Tuning the work function of Fe (bcc) by thickness of a film with (001) faces

This search looks for the thickness of a film with (001) faces giving Fe (bcc) a work function of 3.93 eV, with a tolerance of 0.01 eV. Each run is a PBEsol calculation in Quantum ESPRESSO. We can run at 4.3, 7.2, 10.1 and 12.9 Å and at no other settings.

At 12.9 Å the calculation returns 4.05 eV. Value too high on the first run, at the limit of the range. With only one side left to try, 10.1 Å is the obvious next step. It returns 4.03 eV.

The change was in the right direction but too small, so 7.2 Å, further along, is tried next. It gives 4.01 eV. Going the right way, though not yet far enough. At 4.3 Å the result is 3.94 eV. That is near enough to 3.93 eV. Search finished after four runs.